**Selecting from crystals that contain hydrogen by longitudinal speed of sound**

We seek, among 8 crystals that contain hydrogen, a crystal whose longitudinal speed of sound is 2.5 km/s to within 0.1 km/s. Each candidate is calculated in turn using PBEsol in VASP 6.6.1. Earlier calculations give the following values of volume per atom for the candidates.

```
candidate,volume per atom (Å³)
Cs2CdPbH6 (Fm-3m),16.99
AlGa3H12 (R-3m),12.02
Cs3RbH4 (Pm-3m),29.74
SrCaOsH6 (F-43m),11.11
LiNi3H4 (Pm-3m),6.11
KHCl2 (I4/mcm),23.09
Rb3KH4 (Pm-3m),25.11
Cs4H3F (Pm-3m),29.00
```

Earlier results for crystals that contain hydrogen show that those with a larger volume per atom mostly have a lower longitudinal speed of sound. This guides the choice of the next candidate.

A first calculation, for Cs2CdPbH6, yields a longitudinal speed of sound of 3.2 km/s. This result is too high. A crystal with a larger volume per atom is tried next. That is KHCl2, with a volume per atom of 23.09 Å³. It gives 3.7 km/s. The rule of thumb fails for KHCl2: its result is further from the target. The volume per atom does not account for everything, so the search goes on. With the value too high, the next candidate is Cs4H3F, with a larger volume per atom (29.00 Å³). It yields 2.5 km/s. The search therefore ends with this crystal.